Problem: at which biaxial strain in the (001) plane does the density of YAl3In2N6 (Cm) reach 5.169 g/cm³, within 0.005 g/cm³? Calculations with PBEsol in VASP answer this. Only the following settings are available for calculation: -1, -0.5, 0, +0.5 and +1 %.

First run: 0 %, result 5.112 g/cm³. With the value too low, the next setting is chosen on the side indicated by physics: stretching a crystal usually lowers its density. This gives −0.5 %, with the result 5.140 g/cm³.

From the last two runs, a straight line puts the target near −1.02 %. Taking the closest setting, −1 %, gives 5.168 g/cm³. This meets the target 5.169 g/cm³ within the tolerance. The search ends, having taken three runs.